### Searching crystals that contain carbon for a chosen longitudinal speed of sound

Using PET-OMat-S in UPET, we calculate the longitudinal speed of sound of 10 crystals that contain carbon one at a time until one reaches 5.374 km/s, within 0.100 km/s.

The following table gives the mean atomic mass, already available for all candidates.

```
candidate,mean atomic mass (u)
Sc3PbC (Pm-3m),70.8
AlAuC2N4 (C2/m),38.0
Ni6Cu2C (Fm-3m),54.6
Hf6C5 (C2/m),102.8
Si4GeC5 (P3m1),24.5
TaWSiC (Pmm2),101.2
TaCrC2 (P-6),64.2
TiV2C (Cmcm),40.4
NbMoCN (P3m1),53.7
TiAlC2 (R-3m),24.7
```

Within crystals that contain carbon, earlier results link a higher mean atomic mass to a lower longitudinal speed of sound in most cases, which offers a guide for the search.

A first calculation on TaCrC2 yields 6.515 km/s. This is too high, so a crystal with a higher mean atomic mass is chosen next: Sc3PbC, with a mean atomic mass of 70.8 u. It gives 5.649 km/s. Being above the target, this result leads us to TaWSiC, which has a higher mean atomic mass of 101.2 u. The calculation returns 5.359 km/s. Since this result falls within the tolerance, this is the crystal that was sought, found after three runs.